We search 14 crystals that contain zirconium for one with an effective electron mass of 0.27 mₑ to within 0.03 mₑ. Candidates are calculated one after another using PBE in VASP 6.6.1. The crystal structures had been relaxed with PBEsol before these calculations. Values of the band gap are already available for all candidates from earlier calculations and are summarized in the following table.

| candidate | structure | band gap (eV) |
|---|---|---|
| BaZrGa2O6 | P4/mmm | 1.6 |
| La4ZrHf2O12 | R-3 | 4.1 |
| ZrHfO4 | I-4m2 | 4.1 |
| ZrHf2N4 | R3m | 0.8 |
| CaZr2SnO6 | P4/mmm | 2.7 |
| Sr2ZrHfO6 | Amm2 | 3.7 |
| ZrAl2PbO6 | P4/mmm | 1.9 |
| MgZrAl2O6 | P4/mmm | 2.0 |
| ZrWO5 | I4mm | 1.4 |
| ZrHf3O8 | C222 | 4.3 |
| ZrSi4GeN8 | C2/m | 1.5 |
| ZrSiGeO6 | P2 | 4.6 |
| Ba2ZrPbO6 | Fm-3m | 2.4 |
| MgZrO3 | Pnma | 4.1 |

Earlier results for crystals that contain zirconium show a tendency for the effective electron mass to be larger when the band gap is larger. This is used to guide the selection.

1. For ZrHf3O8, the first candidate, the effective electron mass comes out as 0.62 mₑ.
2. The value exceeds the target, so we turn to a smaller band gap and calculate Sr2ZrHfO6 (3.7 eV), which yields 0.71 mₑ.
3. The calculation for Sr2ZrHfO6 does not follow the rule of thumb, since the result moves away from the target. Other factors besides the band gap matter, so we continue. Since the result is too high, the next candidate should have a smaller band gap. We choose CaZr2SnO6, with 2.7 eV, and obtain 0.71 mₑ.
4. The result lies above the target. Moving to a smaller band gap, we calculate BaZrGa2O6 (band gap 1.6 eV) and find 0.63 mₑ.
5. This is too high, so a crystal with a smaller band gap comes next: ZrHf2N4, whose band gap is 0.8 eV. It gives 0.27 mₑ.

With this result, the crystal sought has been found, after five runs in total.